To find the thickness of a hydrogen-capped film with (110) faces that brings the band gap of Si (diamond) to 1.231 eV (within 0.060 eV), I ran a series of rSCAN calculations with GPAW. Only the following settings are available for the runs: 3.8, 5.8, 7.7 and 9.6 Å.

The run at 7.7 Å is the starting point, and it yields 1.432 eV. Too high, but a single run doesn't show the trend. A second run at 5.8 Å gives 1.719 eV. The change went the wrong way, so the next setting is 9.6 Å, on the other side, giving 1.271 eV. That meets the target within the tolerance, and the search ends here.

For reference, here are all the runs described above, in the order they were made:

```
thickness (Å),band gap (eV)
7.7,1.432
5.8,1.719
9.6,1.271
```